Using optB86b-vdW in VASP 6.6.1, I searched for the pressure at which CO2 (Cmce) has a band gap of 6.546 eV, within 0.005 eV. Keep in mind that calculations could only be done for 0, 0.5, 1 and 2 GPa.

At 0 GPa, the first calculation comes out at 6.493 eV. With the first run at the end of the range already too low, the search could only move one way. Running 1 GPa gave 6.548 eV.

With that, the target is met within tolerance and no further runs are needed. Between the runs, an interpolation puts exactly 6.546 eV at roughly 0.964 GPa.